Which biaxial strain in the (100) plane brings the density of Cu2ZnSnSe4 (I-42m) to 5.761 g/cm³, within 0.006 g/cm³? Calculations with PBEsol in VASP can answer this. No settings other than -1.5, -0.75, 0, +0.75 and +1.5 % can be used for the runs.

At 0 %, the calculation gives 5.731 g/cm³. Because stretching a crystal usually lowers its density, and the current value is too low, the appropriate next step is -1.5 %. The run there gives 5.795 g/cm³. Linearly, the target would be reached at about -0.70 %. The nearest setting available is -0.75 %, and it yields 5.762 g/cm³. This meets the target within the tolerance. The search is complete after three runs.